Using PBEsol in Quantum ESPRESSO, we searched for the biaxial strain in the (0001) plane giving a Fermi velocity of 3.25 ×10⁵ m/s for CoPtSeO (R3m), to within 0.01 ×10⁵ m/s. Only the settings -0.8, 0, +0.8 and +1.6 % were accessible to the calculations.

The search began at +1.6 %, with a result of 3.34 ×10⁵ m/s. With the first run at one end of the range and its value too high, the remaining settings all lay on one side. We ran 0 % next and obtained 3.30 ×10⁵ m/s. Moving further in the same direction, we ran at -0.8 % and obtained 3.25 ×10⁵ m/s. This met the target of 3.25 ×10⁵ m/s within the tolerance after three runs in total.